We look for the biaxial strain in the (0001) plane at which MnRuAs (P-62m) has a volume per atom of 15.09 Å³ (to within 0.04 Å³), using SevenNet-l3i5 in SevenNet 0.13.0. Runs can be performed at -3, -1.5, 0, +1.5 and +3 %, but not at any intermediate setting.

Starting at 0 %, we obtain 14.89 Å³. The value we have is too low, and stretching a crystal usually gives it more volume. This places the next run at +1.5 %, which returns 15.07 Å³. This is within the tolerance, so the search ends here after two runs.